Here the aim is to adjust the pressure until the volume per atom of W3MoO12 (Pmm2) comes within 0.040 Å³ of 13.821 Å³. Each run is a calculation with CHGNet 0.3.0 in the chgnet package. In the present case, a calculation can be run at 0, 4, 8 and 12 GPa only.

The first run, at 0 GPa, gives 14.484 Å³. Our result is too high, and we use what is known to decide the next step. As pressure lowers the volume per atom, the appropriate setting is 4 GPa. With it we obtain 14.128 Å³.

A linear estimate from the last two runs places the target near 7.4 GPa. The closest setting we can use is 8 GPa, and there the result is 13.848 Å³. The value agrees with the target of 13.821 Å³ within the tolerance, which concludes the search after three runs.